Locating the biaxial strain in the (001) plane at which TiGeO4 (I-4m2) attains a given effective hole mass

We seek the biaxial strain in the (001) plane at which the effective hole mass of TiGeO4 (I-4m2) equals 2.11 mₑ to within 0.02 mₑ. The calculations use r2SCAN as implemented in GPAW. The crystal structures had been relaxed with PBEsol before these calculations. Runs are limited to -1.2, 0, +1.2 and +2.4 %, and no intermediate settings are available.

A first calculation is made at 0 % and gives 1.94 mₑ. The value falls short of the target. Since one run alone does not indicate the direction, we try +1.2 % next and obtain 1.83 mₑ. A linear estimate from the last two results places the target near −1.9 %. We therefore run at −1.2 %, the closest available setting, and obtain 2.12 mₑ. The deviation from the target is now within the tolerance. In all, three runs were made.